The strain along [11-20] under uniaxial stress at which CoIr (R-3m) attains a prescribed density

The density of CoIr (R-3m) is to be brought to 17.18 g/cm³, within 0.02 g/cm³, by choosing the strain along [11-20] under uniaxial stress. Calculations use LDA in the unnamed plane-wave code. Only the settings 0, +1.2, +2.4 and +3.6 % are available for calculation.

The search starts at +3.6 %, which gives 16.88 g/cm³. The last result was too low. The relevant physical fact is that stretching a crystal usually lowers its density. Accordingly, +1.2 % was chosen next. This run gave 17.08 g/cm³. A linear estimate from the last two runs places the target near 0.0 %. The run at 0 %, the nearest available setting, gives 17.19 g/cm³. This result matches the target of 17.18 g/cm³ within the tolerance. The search ends here, after three runs.